Using PET-OMat-S in UPET 0.3.1, the maximum zone-centre phonon frequency without LO shift is calculated for one candidate after another, in order to find which of 8 crystals that contain chromium reaches 543.4 cm⁻¹ within 20.0 cm⁻¹. Earlier calculations provide the bulk modulus for every candidate, as shown below.

| candidate | structure | bulk modulus (GPa) |
|---|---|---|
| NbCrWSi6 | I4mm | 187.7 |
| Cr6SiSnB | P-6 | 159.7 |
| Cr2GaCo | Heusler | 158.4 |
| Ti6NbCrC4 | P-6m2 | 183.8 |
| CrCoB2 | Amm2 | 281.8 |
| Mn3CrGe4 | R3 | 120.4 |
| CrRuO3 | R3c | 201.8 |
| Mn2CrCo | Pmm2 | 227.9 |

Since earlier results for crystals that contain chromium show that a higher bulk modulus mostly accompanies a higher maximum zone-centre phonon frequency without LO shift, this relation serves as a guide in choosing among the candidates.

For Cr2GaCo, the first candidate, the calculation gives 264.6 cm⁻¹. The value is too low. Taking CrRuO3 next, whose bulk modulus is 201.8 GPa and thus higher, gives 541.4 cm⁻¹. As this agrees with the target value of 543.4 cm⁻¹ within the tolerance, this crystal is the one sought.